## A set effective electron mass sought among crystals that contain tin

The question was which of 12 crystals that contain tin came to an effective electron mass of 0.08 mₑ, within 0.02 mₑ. Candidates were calculated one after the other with r2SCAN in the unnamed plane-wave code. The table below records the band gap of the candidates, taken from earlier calculations.

```
candidate      structure  band gap (eV)
Ag2SnSeS2         Cmc2_1          0.459
Mg2GeSnAs3P           P1          1.313
ZrHf2SnS8          I-42m          1.315
HfTi2SnO8             P2          3.545
Zn4SiGeSn2O12         R3          2.488
SnO2            I4_1/amd          2.334
Si2SnN4               Pm          2.603
CaMgSn2O6             R3          3.472
Mg2SiGeSn2O10         Cm          2.804
ZrGe2SnO6          Fm-3m          1.913
Mg2SnSe3            Immm          0.957
BaCaSn2O6         P4/mmm          2.066
```

For crystals that contain tin, earlier results showed band gap and effective electron mass rising together: where the band gap was larger, the effective electron mass was mostly larger as well. The candidates were chosen accordingly.

Started with BaCaSn2O6, which gave 0.22 mₑ. The last result was above the target. Next was ZrGe2SnO6, chosen for its smaller band gap of 1.913 eV, and it gave 0.32 mₑ. For ZrGe2SnO6, the result moved away from the target, against the expected trend. The band gap alone did not settle it. The search was continued. To bring the value down toward the target, a smaller band gap was tried: Mg2GeSnAs3P, at 1.313 eV, which gave 0.12 mₑ. Since the value was too high, the next candidate needed a smaller band gap. Mg2SnSe3, at 0.957 eV, was run and gave 0.34 mₑ. Against the rule of thumb, the value for Mg2SnSe3 moved further from the target. So the band gap was not the only factor, and the search continued. Since the value was too high, the next candidate needed a smaller band gap. Ag2SnSeS2, at 0.459 eV, was run and gave 0.09 mₑ. That matched the target of 0.08 mₑ within the tolerance, and the search among crystals stopped here.